Target: a linear thermal expansion coefficient at 300 K of 8.93 ×10⁻⁶/K ± 0.30 ×10⁻⁶/K, sought among 8 crystals of space group P4/mmm that contain rhodium. Each candidate is a separate PET-OMAD-S calculation in UPET 0.3.1. The candidates and their bulk moduli, as obtained in earlier calculations, are as follows:

```
candidate  bulk modulus (GPa)
Mg2AuRh                 108.4
CuRh                    218.9
ZnAlRh2                 191.4
Al2CuRh                 153.3
TaRh                    234.7
NbRhIr2                 276.3
NbRh                    218.2
RhIr                    334.3
```

The choice was guided by earlier results for crystals of space group P4/mmm that contain rhodium: where the bulk modulus is higher, the linear thermal expansion coefficient at 300 K is mostly smaller.

A first calculation for NbRhIr2 returns 6.35 ×10⁻⁶/K. To bring the value up, a candidate with a lower bulk modulus is needed. CuRh, whose bulk modulus is 218.9 GPa, gives 15.22 ×10⁻⁶/K. On a linear estimate the target corresponds to a bulk modulus of about 259.6 GPa. Among those left, TaRh lies closest with 234.7 GPa. Its result is 9.56 ×10⁻⁶/K. The search was closed at this point. Its rule, together with the values found so far, narrows the bulk modulus of the crystal sought to between 234.7 GPa and 276.3 GPa. None of the candidates still untried lies within that range, and the closest result remains TaRh's, at 9.56 ×10⁻⁶/K.